Biaxial strain in the (10-10) plane as a handle on the volume per atom of Co3Sn2S2 (R-3m)

For Co3Sn2S2 (R-3m), we want the biaxial strain in the (10-10) plane that gives a volume per atom of 14.80 Å³ within 0.01 Å³. Calculations with PBEsol in VASP settle this. We can run the calculations at -1.5, -1, -0.5 and 0 %, and at no other settings.

We start at 0 % and obtain 14.98 Å³. The current result is too high. We know that stretching a crystal usually gives it more volume, so we move to −0.5 %, and the value there is 14.89 Å³.

A straight line through the last two runs reaches the target at about −1.00 %. The nearest available setting is −1 %, which gives 14.80 Å³. This is within the tolerance, so the search ends here.

For reference, here are all the runs in the order they were carried out.

```json
[
  {"strain (%)": 0, "volume per atom (Å³)": 14.98},
  {"strain (%)": -0.5, "volume per atom (Å³)": 14.89},
  {"strain (%)": -1, "volume per atom (Å³)": 14.80}
]
```